## Crystals that contain nitrogen: selection by formation energy

This section searches 11 crystals that contain nitrogen for a crystal with a formation energy of -1.45 eV/atom, allowing a deviation of 0.04 eV/atom. Calculations with PBEsol+D3(BJ) in SIESTA are carried out for one candidate after another.

For each candidate, the mean nearest-neighbour distance has already been calculated. These values are given in the table that follows.

```
candidate,mean nearest-neighbour distance (Å)
Al2PN (P3m1),2.0215
AlGa3P2N2 (Cmm2),2.0661
GaH3NF3 (Aem2),1.4701
Ca2ZnN2 (I4/mmm),2.0415
AlGa3In2N6 (Cm),1.9595
In3AsPN (Imm2),2.3933
Si3N4 (P6_3/m),1.7340
Al5As4N (R3m),2.2806
SrSi6N8 (Imm2),1.7807
MgGeN2 (R3m),1.8823
Si5SnN8 (Pm),1.7564
```

In earlier results for crystals that contain nitrogen, those with a larger mean nearest-neighbour distance mostly had a higher formation energy. The search relies on this trend when choosing candidates. The first candidate is In3AsPN, whose formation energy comes out as -0.03 eV/atom. The value exceeds the target. The next choice is Si3N4, which has a smaller mean nearest-neighbour distance of 1.7340 Å, and the calculation gives -1.47 eV/atom. This crystal meets the target of -1.45 eV/atom within the tolerance, and the search ends after two runs.